# Search over volume per atom for a chosen pressure of Pb (Pm-3m)

For Pb (Pm-3m), the volume per atom that gives a pressure of 2.6 GPa, within 0.4 GPa, is sought with RPBE calculations in the unnamed plane-wave code. Available settings for runs: 31.53, 32.965, 34.397, 37.263, 38.696 and 40.13 Å³, and none in between.

Run one: 31.53 Å³, with 5.5 GPa.

It is known that a smaller volume means a higher pressure. With the current value too high, the next setting is 34.397 Å³, giving 1.5 GPa.

On a straight line through the last two points, the target lies at about 33.6 Å³. A run at the nearest setting, 32.965 Å³, gives 3.3 GPa.

No available setting hits 2.6 GPa. The results for the neighbours 32.965 Å³ and 34.397 Å³ bracket it without either falling within tolerance. The best is 32.965 Å³ at 3.3 GPa. Linear interpolation estimates about 33.5 Å³.